**Tuning the electron affinity of PbI2 (P6_3mc) by number of layers**

Calculations with PBE+D3(BJ) in VASP 6.6.1 are used to find the number of layers that gives PbI2 (P6_3mc) an electron affinity of 3.801 eV, with a tolerance of 0.005 eV. Runs are available at 1, 2, 3 and 4 layers and at no intermediate or further settings.

A first run at 4 layers results in 3.848 eV. With the first run at the edge of the range giving too high a value, the search could only move in one direction. 3 layers was therefore used next and gave 3.837 eV. Continuing in the same direction to 1 layer gives 3.745 eV, as the previous step was too short. The results at 1 layer and 3 layers enclose the target. A run at 2 layers, which lies between these settings, gives 3.801 eV. This meets the target within the tolerance. The search stops here, with four runs made in total.

The table below lists all runs described above in the order in which they were carried out.

| layers | electron affinity (eV) |
|---|---|
| 4 | 3.848 |
| 3 | 3.837 |
| 1 | 3.745 |
| 2 | 3.801 |